Candidates with a given band gap from crystals of space group C2/m

Among 10 crystals of space group C2/m, one with a band gap within 0.10 eV of 0.42 eV is sought. Calculations with PBE in CP2K are run for one candidate at a time. These calculations start from structures that had already been relaxed with PBEsol.

Already available for all candidates is the mean atomic mass, given in this table.

\begin{tabular}{lr}
\hline
candidate & mean atomic mass (u) \\
\hline
Ga4Ni3 & 65.0 \\
ScGaO3 & 32.5 \\
Pb7Te6Se & 163.9 \\
Al2Ga2GeO8 & 30.3 \\
CoNi3Si8 & 38.3 \\
MnCdSe2 & 81.3 \\
ScGa2Cu3O6 & 39.3 \\
NiIr7 & 175.5 \\
SiGe2Sn3N8 & 45.8 \\
Mg4ZnCdO6 & 30.9 \\
\hline
\end{tabular}

Within crystals of space group C2/m, earlier results point to a smaller band gap for those with a higher mean atomic mass, in most cases. This serves as a guide in the search.

First in line is ScGaO3, with a band gap of 3.50 eV.

With the result too high, NiIr7 follows, having a higher mean atomic mass of 175.5 u. It gives 0.00 eV.

Following a straight line through the previous two results, a mean atomic mass of about 158.3 u should hit the target. The candidate nearest to that is Pb7Te6Se (163.9 u), giving 0.48 eV.

The search ends here, since this crystal meets the target of 0.42 eV.